# Finding the biaxial strain in the (100) plane that gives SnO2 (rutile) a chosen density

The aim is to find the biaxial strain in the (100) plane at which the density of SnO2 (rutile) reaches 6.772 g/cm³, within 0.007 g/cm³. Calculations with r2SCAN in VASP 6.6.1 answer this. The available runs cover the settings -1, 0, +1 and +2 %. No other setting can be run.

At -1 %, the result is 6.920 g/cm³.
The last result was too high. The correction follows from the fact that stretching a crystal usually lowers its density. The next run was made at +1 %. This gave 6.820 g/cm³.
The last two runs suggest, by a linear estimate, a setting of about +2.0 %. The closest available one is +2 %. It gives 6.775 g/cm³.
This result lies within the tolerance, so the search ends here.